This part concerns HfTiB2 (Pmc2_1). Using PBEsol calculations in CP2K, I search for the strain along [100] under uniaxial stress at which its transverse strain is 0.156 %, give or take 0.030 %. I have set up calculations at -2, -1, +1 and +2 % only. Settings between these values are not possible.

My first calculation was at +2 %. The result is -0.315 %. The value so far was too low. Since a crystal that is stretched in one direction usually shrinks across it, I moved to +1 %, on the side this points to, and obtained -0.159 %. The linear estimate from the last two runs is about -1.0 %. At -1 %, the nearest setting I can use, the result is 0.163 %. Since this is within the tolerance, no further runs were needed.